### AlN (zinc blende): share of N replaced by P required for a target density

Search over the share of N replaced by P for AlN (zinc blende), target density 3.019 g/cm³, tolerance 0.060 g/cm³. Method PBE, program SIESTA 5.4.2. Runs can be set up at 0, 25, 50, 75 and 100 %. Intermediate settings are not possible.

At 75 % the first run gives 2.486 g/cm³. With the value too low and only one run so far, the next run is at 50 %. It gives 2.691 g/cm³. A linear estimate gives about 10 %. Run at 0 %, nearest possible: 3.177 g/cm³. A straight line through the last two runs reaches the target at about 16 %. Nearest available setting 25 %: 2.895 g/cm³. The target 3.019 g/cm³ falls between the results of the neighbouring settings 0 % and 25 %. Neither is within tolerance. Best available: 25 %, 2.895 g/cm³. By linear interpolation the target would be reached near 14 %.